# Maximum gap near the Fermi level screening of point defects in crystals that contain tin

The task is to find which of 9 point defects in crystals that contain tin has a maximum gap near the Fermi level of 1.10 eV, within 0.06 eV. We calculate the maximum gap near the Fermi level one candidate at a time with r2SCAN in the unnamed plane-wave code. We already know the distance to the site's neighbours of each candidate from earlier calculations, listed here.

| candidate | crystal structure | defect | mean distance to neighbours (Å) |
|---|---|---|---|
| Sn2PbSe2S | P3m1 | Sb-doped, cell of 24 atoms | 2.9284 |
| Ge2SnO6 | C2/c | V-doped, cell of 36 atoms | 1.9601 |
| Ca3SnO | Pm-3m | 25% Bi | 3.4452 |
| GeSn3O8 | C2/m | V-doped, cell of 48 atoms | 1.9500 |
| CdCu2SnS4 | I-42m | Se-doped, cell of 32 atoms | 2.5155 |
| Sn4Se7S | – | Cl-doped, sheet, cell of 36 atoms | 2.8222 |
| SiGeSn2O8 | Cmm2 | Nb-doped, cell of 48 atoms | 2.0385 |
| SiGeSnN4 | P2_1/m | 16.7% B | 1.6149 |
| NaSnP | P6_3mc | Bi-doped, cell of 24 atoms | 2.6769 |

The choice draws on earlier results for point defects in crystals that contain tin: where the distance to the site's neighbours is larger, the maximum gap near the Fermi level is mostly smaller.

The search begins with Ca3SnO with 25% Bi. Its maximum gap near the Fermi level comes out at 0.29 eV. The result falls short of the target. We move to a smaller distance to the site's neighbours and take Cl-doped Sn4Se7S (2.8222 Å), which yields 1.10 eV. This crystal fits the target of 1.10 eV, and the search stops here.